A target transverse speed of sound among crystals that contain aluminium

Which of 12 crystals that contain aluminium has a transverse speed of sound of 2.67 km/s, within 0.07 km/s? We calculated the transverse speed of sound for one candidate at a time with MACE-MPA-0 in MACE.

The table gives the mean nearest-neighbour distance of each candidate, taken from earlier calculations.

| candidate | mean nearest-neighbour distance (Å) |
|---|---|
| AlFe2BiO6 (R3) | 2.00 |
| Al3In2As4P (Cm) | 2.47 |
| Al4FeHgS8 (F-43m) | 2.40 |
| Al5Ni2Pt2Ir (Cm) | 2.51 |
| Sc2AlIn2N5 (C2/m) | 2.19 |
| TiAl3Co3Mo (R-3m) | 2.58 |
| AlInAg2Te4 (I-4) | 2.73 |
| Al4CoPd4 (Cm) | 2.53 |
| Al3InSb2As2 (Amm2) | 2.57 |
| AlGaBSb3 (C222_1) | 2.45 |
| Al8CoNi4Cu (P2/m) | 2.44 |
| Al3Ga5As4P4 (R3m) | 2.42 |

Earlier results for crystals that contain aluminium suggest that the transverse speed of sound is mostly lower where the mean nearest-neighbour distance is larger, and the search uses this as a guide. The first candidate is Al3InSb2As2, with a transverse speed of sound of 2.39 km/s. Below the target, hence a smaller mean nearest-neighbour distance: Al5Ni2Pt2Ir, with 2.51 Å, gives 2.64 km/s. So this is the one, and the search is complete after two runs.